Of 16 crystals that contain oxygen, the aim was to identify one with a density of 5.88 g/cm³, to within 0.10 g/cm³. The density was obtained with PBEsol+D3(BJ) in SIESTA 5.4.2, candidate by candidate. The table below gives the mean atomic mass of every candidate, which was known beforehand.

```
candidate          mean atomic mass (u)
MgSiO3 (Cmcm)                      20.1
SiO2 (P3_121)                      20.0
SrMg3O4 (Pm-3m)                    28.1
CdSnO2 (P2_1/m)                    65.8
GaInO3 (R3c)                       46.5
KCdCO3F (P-6m2)                    32.9
ZnCdC2O6 (R-3)                     29.8
SnSiO4 (Pmn2_1)                    35.1
Na5Li3O4 (P-43m)                   16.6
MgZnO2 (P4/mmm)                    30.4
MgZnO2 (Pmc2_1)                    30.4
Al2O3 (C2/m)                       20.4
SiO2 (I4_1/amd)                    20.0
Si2N2O (Cmc2_1)                    20.0
CaO (rock salt)                    28.0
LiInO2 (I4_1/amd)                  38.4
```

Among crystals that contain oxygen, earlier results had shown that a higher mean atomic mass was mostly accompanied by a higher density. I used this to choose the next candidate.

Starting with SiO2 (I4_1/amd), the density was found to be 3.88 g/cm³. To bring the value up, the search moved to a higher mean atomic mass: LiInO2, with 38.4 u, gave 5.92 g/cm³. With this result the crystal being looked for had been found, after two runs.